The goal is a crystal with a substitution energy of 0.64 eV, within 0.08 eV, from among 11 lead-doped crystals. Each candidate is computed separately using r2SCAN in the unnamed code. For each candidate, the change in volume per atom is already available from previous calculations.

| candidate | crystal structure | defect | change in volume (%) |
|---|---|---|---|
| BaCu2O2 | I4_1/amd | Pb-doped, cell of 30 atoms | 4.4 |
| ZrTiInN | P-6m2 | Pb-doped, cell of 32 atoms | 0.4 |
| In3Pd2 | P-3m1 | Pb-doped, cell of 30 atoms | 0.9 |
| Co3PdSi3Ge | R3 | Pb-doped, cell of 32 atoms | 3.2 |
| In2Pt | antifluorite | Pb-doped, cell of 24 atoms | 1.0 |
| InNi | P6/mmm | Pb-doped, cell of 36 atoms | 0.4 |
| Ga4InCu3O8 | Pmm2 | Pb-doped, cell of 32 atoms | 5.5 |
| Ti3In | P6_3/mmc | Pb-doped, cell of 24 atoms | 0.4 |
| Li2NbBiO6 | R3 | Pb-doped, cell of 70 atoms | 2.5 |
| GeSn | wurtzite | Pb-doped, cell of 36 atoms | 0.5 |
| Ti3Ga | P6_3/mmc | Pb-doped, cell of 24 atoms | 2.4 |

For lead-doped crystals, earlier results indicate that the substitution energy is mostly higher where the change in volume per atom is larger. This serves as a guide.

1. For the first candidate, Pb-doped In3Pd2, the calculated substitution energy is 0.91 eV.
2. The result exceeds the target. The next candidate should have a smaller change in volume per atom, and Pb-doped ZrTiInN, at 0.4 %, is chosen. It yields 0.62 eV.

The target was 0.64 eV. This crystal meets it within the tolerance, so the search stops here.